We ask at which pressure the lattice parameter b of BC2N (P222_1) reaches 3.6378 Å, within 0.0009 Å. We answer this with PBE calculations in VASP. Calculations are available only at 0, 2, 4 and 6 GPa.

We start at 0 GPa. This gives 3.6505 Å.
The result to date is too high. The next step follows from the fact that pressure usually shortens the lattice parameters. Setting 4 GPa gives 3.6380 Å.
With this result inside the tolerance, the search stops.